One by one, 12 crystals that contain gallium can be calculated with B1WC in VASP 6.6.1. The question is which of them has a band gap of 1.781 eV, within 0.070 eV. Before these calculations, the crystal structures were relaxed with r2SCAN.

We already have the mean atomic mass of each crystal, as listed here.

| candidate | structure | mean atomic mass (u) |
|---|---|---|
| Ga2InN3 | Imm2 | 49.38 |
| InGaZnO4 | R3m | 44.85 |
| Al2GaAsP2 | I-4m2 | 43.43 |
| Ga2InAs3 | Imm2 | 79.84 |
| Ga2InP3 | Imm2 | 57.86 |
| Al3GaOs2 | C2 | 88.52 |
| NbGaO4 | C2/m | 37.77 |
| Al5GaP6 | P-4m2 | 32.54 |
| GaIn3N4 | P3m1 | 58.78 |
| Ga2InSb3 | Imm2 | 103.26 |
| Al3GaRu2 | C2 | 58.80 |
| AlGa4In3N8 | Pm | 47.65 |

Within crystals that contain gallium, earlier results link a higher mean atomic mass to a smaller band gap in most cases. That link steers the choice. Calculated first, GaIn3N4 yields a band gap of 0.880 eV. The result is too low. Aiming higher, we pick a candidate with a lower mean atomic mass, namely Al2GaAsP2 with 43.43 u, and obtain 2.246 eV. A straight line through the last two results puts the target at a mean atomic mass of about 48.66 u. Of the crystals left, Ga2InN3 comes nearest, at 49.38 u, and gives 1.756 eV. That is close enough to the target to end the search, after three runs, with this crystal.